## Finding the biaxial strain in the (001) plane that gives ZnS (zinc blende) the wanted volume per atom

The aim is to find the biaxial strain in the (001) plane at which ZnS (zinc blende) reaches a volume per atom of 19.9 Å³, to within 0.1 Å³. We use PET-OMat-S calculations, run in UPET. The workflow supports runs at -1.5, 0, +1.5 and +3 % and at no other settings.

The first run, at 0 %, gives 20.2 Å³.

With the value too high at this point, the physics helps: stretching a crystal usually gives it more volume. Following that, the next setting is −1.5 %, which gave 19.9 Å³.

With that, the result is within the tolerance and the search is done.